We ask which of 12 crystals of space group R-3 has an elastic constant C11 of 231.60 GPa, within 8.00 GPa. The elastic constant C11 is calculated with SevenNet-l3i5 in SevenNet, one candidate at a time. Earlier calculations provide the formation energy for all of the candidates, summarised in the table that follows.

| candidate | formation energy (eV/atom) |
|---|---|
| Li8GeO6 | -1.8591 |
| Lu6AlGaO12 | -3.3776 |
| AlGaS3 | -0.7527 |
| Li2TaNbO6 | -2.5739 |
| Zr3Hf3AlGe | -0.3261 |
| Na2TaNbO6 | -2.5293 |
| Li2TaNbSe6 | -0.7761 |
| Li2NbAsO6 | -1.9532 |
| InCuC2O6 | -1.2346 |
| TaNbAg2O6 | -1.8712 |
| Li2TaNbS6 | -0.9355 |
| NiMo6S8 | -0.6060 |

Earlier results give a useful pointer here: among crystals of space group R-3, those with a higher formation energy tend, in most cases, to have a lower elastic constant C11.

We begin with Li2TaNbO6, for which the calculation gives 244.70 GPa. Being above the target, this result leads us to Na2TaNbO6, which has a higher formation energy of -2.5293 eV/atom. The calculation returns 235.54 GPa. That crystal meets the target within the tolerance, so the search concludes here, having taken two runs.